We look for the biaxial strain in the (0001) plane at which Os (hcp) has a c-axis product of resistivity and mean free path of 4.30 ×10⁻¹⁶ Ω m². A deviation of up to 0.01 ×10⁻¹⁶ Ω m² is accepted. Each run is a PBEsol calculation with ABINIT 10.8.3. The list of possible settings is fixed: -1.6, -0.8, 0, +0.8 and +1.6 %. Runs at other settings are not possible.

At -0.8 %, the first calculation gives 4.25 ×10⁻¹⁶ Ω m². We are below the target. With one point the direction is unclear, so the next run is at +0.8 %. It yields 4.33 ×10⁻¹⁶ Ω m². A straight line through the last two runs reaches the target at about +0.20 %. The nearest available setting is 0 %, which gives 4.30 ×10⁻¹⁶ Ω m². That is within the tolerance of the target. The search ends here.